A crystal with a set volume per atom, chosen from crystals of space group I-4

Among 11 crystals of space group I-4, the aim is to find a crystal with a volume per atom of 11.7 Å³, within 0.6 Å³. The calculations use PBEsol in VASP 6.6.1 and treat one candidate at a time. The table below gives the known mean atomic mass of each candidate.

```
candidate	mean atomic mass (u)
SnC5N8	20.8
BaSrCaWO6	54.5
In2CdTe4	121.8
ZnCuAgSiSe4	72.6
LiCrPO4	22.0
AlNO4	17.5
MgCdSn2P4	62.3
Al5SbP4	38.1
Zr2HfSnS8	61.3
BaCdWMoO8	54.8
InAgAuBSe4	93.3
```

Among crystals of space group I-4, a higher mean atomic mass has mostly gone with a larger volume per atom in earlier results, and the search uses this as a guide.

ZnCuAgSiSe4 is calculated first. Its volume per atom is 22.2 Å³. This is above the target, and LiCrPO4 is chosen next for its lower mean atomic mass of 22.0 u. It yields 11.8 Å³. This is the crystal sought, since its result meets the target of 11.7 Å³.